**Adjusting share of Co replaced by Pd to bring Co4Ag5Sn3 (P3m1) to a target volume per atom**

For Co4Ag5Sn3 (P3m1) I look for the share of Co replaced by Pd that brings the volume per atom to 16.74 Å³, give or take 0.07 Å³, using PBEsol in VASP 6.6.1. I can only run the calculations at 0, 25, 50, 75 and 100 %.

The first setting I try is 0 %. Result: 15.59 Å³. The first run already sat at an end of the available settings and gave a value that is too low. Only one direction is left to try. I took 25 %, which gives 16.05 Å³.

Still short of the target in the same direction, so next is 50 %. Result: 16.46 Å³. Drawing a straight line through the last two results, I expect the target near 67 %. I run the closest setting, 75 %, and get 16.76 Å³. That is inside the tolerance, and I need no further runs.